### Finding a crystal of the desired band gap among crystals that contain magnesium

In this section, 11 crystals that contain magnesium were searched for one with a band gap of 4.79 eV to within 0.10 eV. The runs were made one after another with r2SCAN+D3(BJ) in the unnamed code. All structures used here had first been relaxed with r2SCAN.

The table below lists the mean atomic mass of the candidates, which was known before the search began.

\begin{tabular}{lr}
\hline
candidate & mean atomic mass (u) \\
\hline
MgGeO3 (R-3) & 28.99 \\
MgZn2Cd2Te5 (R3m) & 101.79 \\
MgSc2GeO6 (P2\_1/c) & 28.28 \\
Mg4CdTe4Se (R-3m) & 79.90 \\
MgCdTe2 (Cm) & 97.98 \\
Mg2Cd2Te3S (Cm) & 86.04 \\
MgCdS2 (Cm) & 50.21 \\
MgSnO3 (R-3) & 38.20 \\
MgHfO3 (R-3) & 50.16 \\
LaMg2TaO6 (C2/m) & 46.45 \\
MgCdTeS (Cm) & 74.09 \\
\hline
\end{tabular}

The selection was guided by earlier results for crystals that contain magnesium, in which the band gap was mostly smaller where the mean atomic mass was higher.

For MgZn2Cd2Te5, the first candidate, the band gap was 1.30 eV.

Since the result was too low, the search moved to LaMg2TaO6, a crystal with a lower mean atomic mass of 46.45 u. Its value was 3.69 eV.

As the value was below the target, MgGeO3 was calculated next, having a lower mean atomic mass, 28.99 u. It gave 4.85 eV.

This crystal matched the target, and the search was complete after three runs.